**Finding the thickness of a film with (110) faces at which Na2BrCl (P4/mmm) reaches a target minimum direct gap**

In this protocol the thickness of a film with (110) faces is varied until the minimum direct gap of Na2BrCl (P4/mmm), calculated with PBEsol in GPAW, matches 4.610 eV within 0.007 eV. Only the settings 5.8, 8.7, 11.5 and 14.4 Å are admissible in the runs, which means that the search proceeds over these values alone.

We begin at 5.8 Å, where the calculation yields 4.719 eV.

With the first run placed at the outermost setting and its result above the target, every remaining candidate lies on one side. The next step is 11.5 Å, and it gives 4.606 eV. That is close enough to the target, so the search stops at this point, having taken two runs.